This section asks one question. What biaxial strain in the (001) plane gives Sn (diamond) a mean nearest-neighbour distance of 2.852 Å, within 0.002 Å? Runs with PET-OMAD-S in UPET settle it. Only the settings 0, +1.5, +3 and +4.5 % are available for runs.

At 0 %, the first run yields 2.827 Å. A value that is too low calls for a change of setting. Since stretching a crystal usually moves its atoms apart, the change went toward +1.5 %. This gave 2.839 Å. Drawing a straight line through the last two results gives about +3.1 %. The run at +3 %, the nearest setting, yields 2.851 Å. The result lies within the tolerance. No further runs are needed.

The table below lists all runs in the order they were made.

```
strain (%)  mean nearest-neighbour distance (Å)
0                                         2.827
1.5                                       2.839
3                                         2.851
```